Which of 10 crystals that contain aluminium has a Young's modulus of 336 GPa, within 10 GPa? To answer this, we calculated the Young's modulus of the candidates one at a time, with PET-MAD-S 1.6 in UPET.

For each of the candidates, the formation energy is available from previous calculations, as shown below.

| candidate | formation energy (eV/atom) |
|---|---|
| Al2In3Sb4As (Cm) | -0.269 |
| YScAl2N4 (R3m) | -1.609 |
| Al3Ga2As3P2 (R3m) | -0.577 |
| Al7GaP4N4 (P1) | -0.853 |
| YSc6AlN8 (Fm-3m) | -2.040 |
| Al3Pd4Sn (R3) | -0.775 |
| Al3SbP2 (P3m1) | -0.498 |
| Sc3Al2N5 (Immm) | -1.860 |
| LaAlInN3 (P3m1) | -0.713 |
| AlGaIn4N6 (P3m1) | -0.382 |

Since earlier work on crystals that contain aluminium found that a higher formation energy usually accompanies a lower Young's modulus, the candidates were chosen with this in mind.

We began with Al2In3Sb4As and obtained a Young's modulus of 61 GPa.

Since the value lay below the target, the next candidate was YScAl2N4, which has a lower formation energy of -1.609 eV/atom, and its calculation returned 339 GPa.

This is the crystal that was sought, so the search ended here after two runs.